**Finding the biaxial strain in the (10-10) plane that gives HfCo6Ge6 (P6/mmm) the wanted strain normal to the plane**

Goal: the biaxial strain in the (10-10) plane that brings the strain normal to the plane of HfCo6Ge6 (P6/mmm) to -0.9 %, within 0.1 %. Each run is a calculation with PET-MAD-S 1.6 in UPET. For reference, the settings that can be run are -1.6, -0.8, +0.8 and +1.6 %. Values in between cannot be computed directly.

First run: at +0.8 %, the value is -0.5 %. The value so far is too high. Since a crystal that is stretched in a plane usually gets thinner across it, the next run moves to +1.6 %, which gives -0.9 %. This lies within the tolerance of the target, so the search ends here.